Finding the biaxial strain in the (001) plane that gives ZrO2 (Pca2_1) a chosen density

I want to find the biaxial strain in the (001) plane at which ZrO2 (Pca2_1) has a density of 5.848 g/cm³, within 0.005 g/cm³. For this I use CHGNet 0.3.0 in the chgnet package. Runs are possible at -1.5, -1, -0.5 and 0 %, and at no other settings.

My first calculation is at 0 %. It gives 5.783 g/cm³. So far the result is too low, and I know that stretching a crystal usually lowers its density. That points me to -1 %. It gives 5.851 g/cm³. The result lies within the tolerance of the target, so I am done after two runs. For exactly 5.848 g/cm³, interpolation between the runs gives about -0.956 %.